At which pressure does the mean nearest-neighbour distance of TiN (rock salt) come to 2.102 Å, within 0.001 Å? This is answered with calculations in Quantum ESPRESSO, using PBEsol. Runs can be carried out at 0, 2.5, 5, 7.5 and 10 GPa and at no other settings.

The first setting tried is 7.5 GPa. The calculation gives 2.086 Å. The current value is too low. From physics, pressure usually brings the atoms closer together. The search therefore moves to 2.5 GPa. This run gives 2.097 Å. A straight line through the two latest runs suggests about 0.2 GPa. The run is made at 0 GPa, the closest available setting. It gives 2.102 Å. The result falls inside the tolerance. The search is complete.

The following table collects every run described so far. The rows follow the order of the calculations.

```
pressure (GPa),mean nearest-neighbour distance (Å)
7.5,2.086
2.5,2.097
0,2.102
```